The goal was to find, among 9 crystals that contain lead, a crystal with a band gap of 1.01 eV, give or take 0.06 eV. Candidates were calculated one by one with r2SCAN+rVV10 in the unnamed code.

The known mean atomic mass of the candidates is shown in the following table.

```
candidate	structure	mean atomic mass (u)
CaTi2PbO6	P4/mmm	43.90
NiCu2Pb	Heusler	98.25
ScPbPI2	P-6m2	107.39
SnPbSe2	R-3m	120.96
Pb4Se3S	Pmmm	137.22
TaNbAl2Pb4O12	I4/mmm	67.43
CdPbO2	P4mm	87.90
HgPbS2	P3m1	117.98
PbGeO3	R32	65.57
```

Previous calculations on crystals that contain lead had shown a tendency for the band gap to be smaller when the mean atomic mass was higher. That tendency guided which candidate came next.

The first candidate was Pb4Se3S, with a band gap of 0.48 eV. With the result too low, the next pick was HgPbS2, whose mean atomic mass was lower at 117.98 u. It gave 0.99 eV. That was close enough to 1.01 eV, so this crystal was the one the search had been looking for. It took two runs.